This section identifies which of 10 crystals that contain oxygen has an effective electron mass of 0.54 mₑ, within 0.01 mₑ. We calculated candidates one by one with r2SCAN+D3(BJ) in GPAW. We took the structures from earlier relaxations with PBE. Earlier calculations give the band gap of every candidate. These values are listed below.

```
candidate            band gap (eV)
KNaO (half-Heusler)          2.121
InP3O9 (Cc)                  5.113
AlInO3 (R3c)                 2.892
Li4H3BrO3 (P2_1/m)           5.130
Li8H6BrClO6 (Pm)             5.173
MgZn2CdO4 (Pm)               1.148
Si2CO6 (C222)                6.586
ZnGa4CdO8 (C2/m)             1.276
MgZnAl4O8 (F-43m)            5.014
GaP3O9 (Cc)                  5.548
```

We guided the choice by a trend seen in earlier results for crystals that contain oxygen. Those with a larger band gap mostly show a larger effective electron mass. MgZnAl4O8 was calculated first. It gives 0.37 mₑ. The value is too low. The next candidate, Si2CO6, has a larger band gap of 6.586 eV and gives 0.53 mₑ. This crystal meets the target of 0.54 mₑ, and the search ends.